We seek the thickness of a film with (110) faces at which NaC (I4_1/acd) has a band gap of 3.10 eV, to within 0.04 eV, and we use PBEsol in GPAW to find it. The setting must come from the list 4.7, 7.1, 9.5 and 11.8 Å, as these are the only values at which a run is possible.

The first run, at 7.1 Å, gives 3.31 eV. The value exceeds the target, and one point alone gives no direction. We therefore run at 9.5 Å and find 3.26 eV. Still short of the target after a step in the right direction, we go on to 11.8 Å and obtain 3.11 eV. Here the result reaches the target of 3.10 eV within the tolerance, and the search ends.